Search among point defects in crystals that contain aluminium for a target defect formation energy

Among 12 point defects in crystals that contain aluminium, a crystal with a defect formation energy of 4.40 eV, within 0.20 eV, is sought. Calculations with PET-OMat-S in UPET are carried out for one candidate after another. The maximum shift of a host atom of each candidate, known from earlier calculations, is listed in the following table.

| candidate | crystal structure | defect | max. shift of a host atom (Å) |
|---|---|---|---|
| Ca3Al2Ge2 | Immm | Ca vacancy (7-fold site), cell of 34 atoms | 0.5 |
| TiAl4Cu | I-4m2 | Ti vacancy, cell of 23 atoms | 0.1 |
| AlIn2P3 | P3m1 | In interstitial, cell of 25 atoms | 2.7 |
| AlN | zinc blende | N vacancy, cell of 31 atoms | 0.0 |
| Al5As3P2 | R3m | Al-on-P antisite (site 2 of 2), cell of 70 atoms | 0.2 |
| Al2GaInO6 | R3 | In-on-Ga antisite, cell of 40 atoms | 0.2 |
| Al6P5N | P31m | Al vacancy (site 3 of 3), cell of 35 atoms | 1.0 |
| AlFe | CsCl type | Al-on-Fe antisite, cell of 32 atoms | 0.1 |
| MgAlMo4 | C2/m | Al-on-Mg antisite, cell of 36 atoms | 0.1 |
| Sc3AlIn2N6 | P31m | Al-on-In antisite, cell of 36 atoms | 0.2 |
| AlAs | wurtzite | As vacancy, cell of 47 atoms | 0.2 |
| AlGa2As3 | Imm2 | As vacancy (next to 1 Al and 3 Ga), cell of 29 atoms | 0.5 |

Among point defects in crystals that contain aluminium, a larger maximum shift of a host atom has mostly been found together with a higher defect formation energy in earlier results, and the selection was guided accordingly. The search begins with the Ca vacancy in Ca3Al2Ge2, which gives 2.06 eV. The last value lies below the target. Moving to a larger maximum shift of a host atom, the Al vacancy in Al6P5N (1.0 Å) is calculated, and 4.49 eV is obtained. The target of 4.40 eV is met by the Al vacancy in Al6P5N, with 4.49 eV.